Calculations with HSE06@PBE in GPAW 26.7.0 were used to establish the strain along [0001] under uniaxial stress at which ZnS (wurtzite) attained a minimum direct gap of 3.365 eV, with a tolerance of 0.009 eV. Prior to these calculations, the structures were relaxed with PBEsol. The grid of settings comprised 0, +0.8, +1.6 and +2.4 % only.

The search began at 0 %, where the value was 3.488 eV.
Since the result from the extreme setting used first was too high, all remaining candidates lay on one side of it. The run with +0.8 % followed and yielded 3.432 eV.
A linear estimate from the last two runs placed the target near +1.76 %, so the next run was made at +1.6 %, the closest available setting. It gave 3.370 eV.
The result met the target of 3.365 eV within the tolerance, so no further runs were made.